Suppose we need Cu2AgSn (R3m) with a lattice parameter c of 21.5685 Å, within 0.0200 Å. Which pressure achieves this? Calculations with PBEsol in VASP will tell. Calculations are available only at the following settings: 0, 2, 4 and 8 GPa.

The first run, at 0 GPa, gives 21.8088 Å. Recall that pressure usually shortens the lattice parameters. The value so far being too high, the next run takes 4 GPa, and the result is 21.5677 Å. So 4 GPa is the answer, giving 21.5677 Å.